Target: a transverse strain of -0.626 %, within 0.070 %, for CdH2O2 (Cm). Setting varied: strain along [100] under uniaxial stress. Method: PET-OMAD-S in UPET. Only the settings -2, -1, +1 and +2 % can be computed.

Run one, at +1 %: -0.276 %.

The value so far is too high. Since a crystal that is stretched in one direction usually shrinks across it, the next run uses +2 %, which gives -0.636 %.

The result lies close enough to -0.626 %, within the tolerance, and the search is complete.

An interpolation between runs puts the setting for exactly -0.626 % near +1.97 %.